Which biaxial strain in the (001) plane gives SiSn (Pmma) the mean nearest-neighbour distance we want

Here's the question. At what biaxial strain in the (001) plane does the mean nearest-neighbour distance of SiSn (Pmma) reach 2.4992 Å, within 0.0010 Å? We answer it with PBEsol calculations in GPAW 26.7.0. Runs are possible at -2.4, -1.6, -0.8 and 0 %. That's the full list.

At -2.4 %, the result is 2.4817 Å. That's our starting point. Our value is too low. Because stretching a crystal usually moves its atoms apart, the next step is -1.6 %. It gives 2.4904 Å. Put a straight line through those two points. The target sits at roughly -0.79 %. We run -0.8 %, the nearest setting, and get 2.4990 Å. So the answer is -0.8 %, with 2.4990 Å. We needed three runs to get there.